Among 11 crystals that contain calcium, one with a shear modulus of 32 GPa to within 2 GPa is sought. Candidates are calculated one after another, using MACE-MPA-0 in MACE. For each candidate, the mean nearest-neighbour distance from earlier calculations is given in the following table.

```
candidate,structure,mean nearest-neighbour distance (Å)
SrCaMg2O8,P-1,1.7517
CaMg9FeCo,P-6m2,2.7885
Ca8MgCdSe10,P3m1,2.8516
KCa4AsO3,P-6m2,2.3895
SrCaSn2O6,Pmm2,2.1550
BaCaGe2O6,P4/mmm,2.0781
CaZrTa2O8,C2,1.9720
CaAg4As2,R-3m,2.7724
CaZnCu4,P-6m2,2.6012
Ca3ZnO4,P-6m2,2.2267
CaLa2ZrO6,P2_1/c,2.1944
```

Earlier results for crystals that contain calcium show that those with a larger mean nearest-neighbour distance mostly have a lower shear modulus. This guides the choice of candidates.

BaCaGe2O6 is calculated first. Its shear modulus is 104 GPa.

This is above the target, so a crystal with a larger mean nearest-neighbour distance is taken next: Ca8MgCdSe10, with a mean nearest-neighbour distance of 2.8516 Å. It gives 13 GPa.

From the last two results, a linear estimate locates the target at a mean nearest-neighbour distance of about 2.6901 Å. CaAg4As2, at 2.7724 Å, is the closest candidate left and gives 19 GPa.

Joining the two latest results by a straight line gives a mean nearest-neighbour distance of roughly 2.6008 Å for the target. Among those left, CaZnCu4, with 2.6012 Å, lies nearest. Its result is 36 GPa.

The search concludes with no crystal identified. By the guiding rule and the values obtained in four runs, the mean nearest-neighbour distance of the wanted crystal should lie between 2.6012 Å and 2.7724 Å. Among the candidates not yet tried, none has a mean nearest-neighbour distance in that range. Of the results, CaZnCu4 came closest, at 36 GPa.